This search looked among 12 crystals of four elements for one with a maximum zone-centre phonon frequency without LO shift of 860.9 cm⁻¹, within 20.0 cm⁻¹. Candidates were calculated one after another using PBEsol in the unnamed code.

The table below lists the volume per atom of the candidates, taken from earlier calculations.

| candidate | structure | volume per atom (Å³) |
|---|---|---|
| GaIn5AsP5 | Pmm2 | 24.9 |
| Al3GaAsP3 | Pmm2 | 20.9 |
| BaZr2GeO6 | Pmm2 | 14.3 |
| Al2In4P3N3 | Cm | 18.0 |
| HfSi3CN3 | P4mm | 9.4 |
| CaHgSO | P6_3mc | 19.4 |
| YSc2InN4 | I4/mmm | 12.4 |
| SrSc2ZrO6 | P4/mmm | 12.4 |
| Mg2InAgS4 | I-42m | 23.2 |
| CaTi2SnO6 | P4mm | 12.4 |
| AlCu2BS4 | I-4 | 15.8 |
| SrZr2PbO6 | I-42m | 13.8 |

Earlier results for crystals of four elements showed that those with a larger volume per atom mostly had a lower maximum zone-centre phonon frequency without LO shift. This guided the choice of candidates.

1. First, AlCu2BS4 was calculated, giving 618.5 cm⁻¹.
2. Since the value was too low, YSc2InN4 was calculated next, as its volume per atom of 12.4 Å³ was smaller. The result was 540.0 cm⁻¹.
3. Against expectation from the volume per atom, the result for YSc2InN4 moved away from the target. The search continued with other candidates. Being too low, this pointed to a crystal with a smaller volume per atom. The choice was HfSi3CN3, with 9.4 Å³, and it gave 860.0 cm⁻¹.

This was the crystal that had been looked for, and the search ended after three runs.